### Finding the share of As replaced by P that gives Al2SbAs (P3m1) a target density

For Al2SbAs (P3m1), which share of As replaced by P brings the density to 3.41 g/cm³, within 0.02 g/cm³? Each trial is a PBE calculation in the unnamed plane-wave code. The available settings are 0, 33.3, 66.7 and 100 %. There are no runs at any other setting.

The first calculation, at 33.3 %, yields 3.74 g/cm³. That is too high, and one run does not tell us which way to go. So a second run at 0 %: it gives 3.89 g/cm³. Moving that way made it worse, so 66.7 % next, on the other side. Result: 3.58 g/cm³. The last step helped but fell short, so 100 % next. It gives 3.41 g/cm³. Inside the tolerance. The search finishes after four runs.

Here are all the runs from above, in the order they were done.

```
share replaced (%)  density (g/cm³)
33.3                           3.74
0                              3.89
66.7                           3.58
100                            3.41
```